Screening crystals that contain oxygen for a target band gap

The task is to find, among 11 crystals that contain oxygen, one whose band gap is 4.617 eV, within 0.200 eV. I calculate candidates one by one with r2SCAN in GPAW 26.7.0.

Here is the formation energy for each candidate, as known from earlier calculations.

| candidate | formation energy (eV/atom) |
|---|---|
| CaRu2PbO6 (I-42m) | -1.56 |
| Y2O3 (R-3c) | -3.85 |
| AlPO4 (P6_422) | -2.77 |
| TiSi2O6 (C222) | -2.99 |
| ZrSnO3 (P4mm) | -2.60 |
| Mg2GeSnO4 (Cm) | -1.82 |
| SrCaZrSnO6 (F-43m) | -2.97 |
| CaIrO3 (Cmcm) | -1.88 |
| KHf2BiO6 (Amm2) | -2.88 |
| VO2 (P4_2/mnm) | -2.58 |
| ZrO2 (Pnma) | -3.56 |

I let earlier results for crystals that contain oxygen guide the choice. In those, the band gap is mostly smaller where the formation energy is higher.

Mg2GeSnO4 goes first, at 2.002 eV. Since the result lies below the target, I pick ZrSnO3, whose formation energy is lower at -2.60 eV/atom. It gives 1.598 eV. The value for ZrSnO3 moves away from the target, which shows that the formation energy is not the whole story. Since the result lies below the target, I pick ZrO2, whose formation energy is lower at -3.56 eV/atom. It gives 4.858 eV. Too high, so I move to a higher formation energy. TiSi2O6 has -2.99 eV/atom and comes out at 4.691 eV. This meets the target 4.617 eV within the tolerance, and the search ends with this crystal.